For FeNiPdPt (P4/mmm), I want the biaxial strain in the (001) plane that puts the strain normal to the plane at -1.57 %, within 0.30 %. The runs use MACE-MPA-0 in MACE 0.3.16. The available settings are -2.4, -1.2, +1.2 and +2.4 %, and I have no runs between them.

Starting at +2.4 %, I get -3.01 %. The value so far is too low. Since a crystal that is stretched in a plane usually gets thinner across it, I moved to +1.2 %, which gave -1.49 %. This falls within the tolerance, so I ended the search. An interpolation between runs puts exactly -1.57 % at about +1.26 %.